### Finding a crystal with a chosen elastic constant C13 among crystals of three elements

We have 10 crystals of three elements, and we want to find one with an elastic constant C13 of 59.0 GPa, within 7.0 GPa. The elastic constant C13 is calculated with SevenNet-l3i5 in SevenNet, one candidate at a time.

The table below lists the volume per atom of each candidate, known from earlier calculations.

| candidate | structure | volume per atom (Å³) |
|---|---|---|
| RbBiF4 | R-3m | 18.9 |
| BaCa4Si3 | P4/mmm | 30.1 |
| Hf3Ge3N8 | R-3m | 11.9 |
| NbCo6Mo | P-6m2 | 11.8 |
| Ta5MoN6 | P-31m | 10.8 |
| Ni5CuRu | P-6m2 | 11.5 |
| InSbF6 | R-3 | 17.3 |
| Ga2CO | R3m | 12.8 |
| Nb3CN2 | P-6m2 | 11.4 |
| Hf2NbO6 | P-3m1 | 10.8 |

Let us use what is already known about crystals of three elements. For these crystals, earlier results show that a larger volume per atom mostly comes with a lower elastic constant C13, and this helps us decide which candidate to try.

We begin the search with Ta5MoN6. The result is 179.8 GPa. The result is above the target. Moving to a larger volume per atom leads to RbBiF4, whose volume per atom is 18.9 Å³. The calculation gives 22.8 GPa. If we draw a straight line through the last two results, it reaches the target at a volume per atom of roughly 17.0 Å³. The closest remaining candidate is InSbF6 (17.3 Å³), which gives 7.7 GPa. Against our expectation, InSbF6 lands further from the target. This reminds us that the volume per atom is not the whole story. We carry on with the search. Since the value is too low, a crystal with a smaller volume per atom is chosen next. This is Ga2CO, with 12.8 Å³, and it gives 62.8 GPa. Because this result is within the tolerance, this crystal is the one we were looking for.